## Which of the crystals of space group P-3m1 has the wanted effective electron mass

Among 10 crystals of space group P-3m1, I looked for one with an effective electron mass of 0.42 mₑ, give or take 0.02 mₑ. Each candidate was calculated separately with r2SCAN in VASP. For each candidate, the minimum direct gap is already available from earlier calculations:

| candidate | minimum direct gap (eV) |
|---|---|
| RbAgCl2 | 3.147 |
| AlAu2BiO4 | 1.042 |
| ZrHf2O6 | 4.195 |
| SrZn2N2 | 0.937 |
| Sc2InN3 | 2.493 |
| Sr2CaO3 | 3.996 |
| CsAu3S2 | 2.538 |
| HfTi2Pb3O9 | 2.609 |
| YIn5N6 | 0.863 |
| Ca3SeS2 | 3.331 |

For crystals of space group P-3m1, earlier results suggest that those with a larger minimum direct gap mostly have a larger effective electron mass too. That helps narrow down which candidate to try.

The first calculation is for Sr2CaO3. It gives 0.53 mₑ. That's too high, so next is a crystal with a smaller minimum direct gap: Ca3SeS2, at 3.331 eV. It gives 0.42 mₑ. This one meets the target of 0.42 mₑ, so the search ends here after two runs.